## Matching a prescribed degree of spin polarisation near the Fermi level within a set of crystals that contain bismuth

The question here is which of 10 crystals that contain bismuth has a degree of spin polarisation near the Fermi level of 88.5 %, within 3.0 %. The degree of spin polarisation near the Fermi level is calculated for one candidate at a time with PBEsol in Quantum ESPRESSO. Each candidate's mean atomic mass is known in advance, as the following table shows.

| candidate | mean atomic mass (u) |
|---|---|
| ScRuBi2O6 (P4/mmm) | 66.0 |
| Fe2RuBiO6 (R3) | 51.8 |
| AlRuBi2O6 (R-3) | 64.2 |
| KFe2BiAs (I4mm) | 86.9 |
| FeRuBi2O6 (C2/m) | 67.1 |
| FeBiI (Pmn2_1) | 130.6 |
| SrMnPbBi (I4/mmm) | 139.7 |
| LiReBiSb (I4/mmm) | 131.0 |
| SrFePbBi (I4/mmm) | 139.9 |
| Al2RuBiO6 (R3) | 46.0 |

The choice of the next candidate draws on earlier results for crystals that contain bismuth: there, a higher mean atomic mass mostly accompanies a lower degree of spin polarisation near the Fermi level.

Starting with FeRuBi2O6, the calculation gives 37.8 %. The result is too low, so the next candidate should have a lower mean atomic mass: Fe2RuBiO6, at 51.8 u, which gives 87.8 %. Here the tolerance is met, and this crystal is the one that was looked for.